### A crystal with a target shear modulus from a set of crystals that contain zinc

We screen 16 crystals that contain zinc for a shear modulus of 27.8 GPa, within 1.0 GPa, calculating one candidate after another with MACE-MPA-0 in MACE.

The formation energy of each candidate is known from earlier calculations:

| candidate | structure | formation energy (eV/atom) |
|---|---|---|
| Zn5HgTeS5 | P3m1 | -0.6256 |
| Zn2SeO | P-4m2 | -1.0274 |
| MgZn3Cd2O6 | P31m | -1.6052 |
| V2ZnSe4 | spinel | -0.6642 |
| Zn4HgSeS4 | R3m | -0.6366 |
| MgZn2CuO4 | Pm | -1.5908 |
| ZnCd4Te5 | Imm2 | -0.4877 |
| Zn2CdHg3Te6 | Cm | -0.3307 |
| ZnSnPb2Te4 | P2/m | -0.3120 |
| Mg2Zn2CdSe5 | R3m | -0.9037 |
| Mg2ZnCdO4 | P4mm | -1.9921 |
| ZnCd3Si2Ge2O12 | P1 | -1.7561 |
| Zn2Al7 | P-31m | 0.0165 |
| Mg6ZnCdS8 | Cmmm | -1.1914 |
| ZnTl2SnS4 | C2/m | -0.4357 |
| Zn2CdTe3 | Imm2 | -0.4898 |

In crystals that contain zinc, earlier results link a higher formation energy mostly to a lower shear modulus. This trend guides which candidate comes next. Zn2Al7 comes first and gives 20.4 GPa. Since the value falls short of the target, Zn2CdHg3Te6 follows, with a lower formation energy (-0.3307 eV/atom) and a result of 14.9 GPa. With Zn2CdHg3Te6, the result moved away from the target despite its formation energy. The formation energy is thus only a partial guide, and the search proceeds. To raise the result, V2ZnSe4 is chosen for its lower formation energy of -0.6642 eV/atom. It gives 20.8 GPa. A linear estimate from the last two results gives a formation energy of about -1.0599 eV/atom. The closest remaining candidate, Zn2SeO at -1.0274 eV/atom, yields 28.0 GPa. The result meets the target of 27.8 GPa within tolerance, and the search ends with this crystal after four runs.